Searching crystals that contain tin for a given longitudinal speed of sound

Among 10 crystals that contain tin, the goal is a longitudinal speed of sound of 2.985 km/s, within 0.100 km/s. Candidates are calculated individually with MACE-MPA-0 using MACE 0.3.16.

The table below lists the mean atomic mass of each candidate, which is known in advance.

```
candidate,mean atomic mass (u)
Ba3TiSn2O9 (P4/mmm),56
In2Ag3Sn (P4/mmm),112
AuPdSnBi (P3m1),158
MnRu2Sn (Heusler),94
HfSiSn2O8 (Pmmm),48
ZrHfSn2O8 (P-4m2),53
Li4ZnAg2Sn (R3m),53
CuSnO3 (C2/m),46
CrCoSn2 (P2/m),87
Mg2SiSnP4 (I-4),40
```

For crystals that contain tin, earlier results show that those with a higher mean atomic mass mostly have a lower longitudinal speed of sound. That helps decide which candidate to try next.

For the first calculation I took CuSnO3. The result is 4.802 km/s.

The value is above the target. A crystal with a higher mean atomic mass is needed, so I took MnRu2Sn (mean atomic mass of 94 u), and it gives 5.709 km/s.

The result for MnRu2Sn moved away from the target, against the rule of thumb, so the mean atomic mass is not the only thing that matters here. Since the result is too high, I moved to a crystal with a higher mean atomic mass, namely AuPdSnBi (158 u), which gives 2.998 km/s.

With this result the crystal counts as a match for 2.985 km/s, and no further candidates need to be checked.